## Target formation energy in crystals that contain nickel

Using PBEsol in VASP, the formation energy is calculated for candidates from 13 crystals that contain nickel in turn until one lies within 0.03 eV/atom of 0.14 eV/atom. For each candidate, the mean nearest-neighbour distance from earlier calculations is given below.

| candidate | structure | mean nearest-neighbour distance (Å) |
|---|---|---|
| Al2Ni | I4_1/amd | 2.4794 |
| In6Ni2CuAg3Au3 | R3 | 2.6672 |
| Co2NiPtSi4 | Pm | 2.2837 |
| Ni6AuHg | P-6m2 | 2.4964 |
| Ca2TiNiO6 | P4/mmm | 2.0089 |
| Ni3Ag2 | R-3m | 2.5131 |
| NiWMo | P3m1 | 2.6337 |
| GaNi2Ru | Heusler | 2.5009 |
| InCoNi2Bi | P3m1 | 2.4672 |
| Al2CoNi | Cm | 2.4357 |
| Co2NiPtSi2Ge2 | Pmm2 | 2.3657 |
| Mn2GaNiN | P4/mmm | 2.0213 |
| NiSi | P6_3/mmc | 2.2296 |

For crystals that contain nickel, earlier results link a larger mean nearest-neighbour distance with a higher formation energy in most cases. Candidates are picked on that basis.

Starting with Co2NiPtSi4, the result is -0.65 eV/atom. The value falls short of the target, so the search moves to a larger mean nearest-neighbour distance. Ni3Ag2, at 2.5131 Å, gives 0.20 eV/atom. Fitting a straight line to the last two points gives a target mean nearest-neighbour distance near 2.4969 Å. Ni6AuHg, with 2.4964 Å, is the nearest candidate left and gives 0.12 eV/atom. The calculation for Ni6AuHg gives 0.12 eV/atom, which meets the target of 0.14 eV/atom after three runs.